This section determines the strain along [010] under uniaxial stress at which the uniaxial stress of Si3Ge3SnC (Amm2) reaches 0.73 GPa, within 0.10 GPa. The question is answered by calculations with PET-OMat-S in UPET. The set of permitted settings comprises -2, -1, +1 and +2 % and nothing beyond these.

The search begins at -1 %, where the result is -0.63 GPa.

The result so far is too low. The relation that more stretching needs more tensile stress determines the side on which the search continues, and the calculation at +1 % yields 0.66 GPa.

The target is thereby reached within the tolerance, and the search closes after two runs.